Finding the shear strain ε_xy that gives Ba (bcc) the energy above the undeformed crystal I want

To find the shear strain ε_xy at which Ba (bcc) has an energy above the undeformed crystal of 2.5 meV/atom (within 0.2 meV/atom), I ran a series of PBE calculations with the unnamed plane-wave code. The calculations can only be done at +0.29, +0.57, +0.86, +1.14, +1.43, +1.71 and +2 %, not at values in between.

Starting at +1.14 %, the calculation yields 1.0 meV/atom.

At this point the result is too low. We know that the energy rises as the crystal is deformed further, so the search moves to +2 %, and that run gives 3.2 meV/atom.

With the target bracketed by +1.14 % and +2 %, a run at +1.71 % between them comes out at 2.4 meV/atom.

The result is within the tolerance, which ends the search after three runs.